**Adjusting the share of As replaced by Sb to obtain a target mean nearest-neighbour distance for In2AsP (P3m1)**

To locate the share of As replaced by Sb giving a mean nearest-neighbour distance of 2.62 Å (within 0.01 Å) for In2AsP (P3m1), a series of SevenNet-0 calculations was run in SevenNet 0.13.0. The grid of settings comprised 0, 33.3, 66.7 and 100 % only.

At 100 %, the initial calculation yielded 2.65 Å.

Since the result from the extreme setting used first was too high, all remaining candidates lay on one side of it. The run with 33.3 % followed and yielded 2.62 Å. This agreed with the target of 2.62 Å within the tolerance, and no more runs were needed after two runs.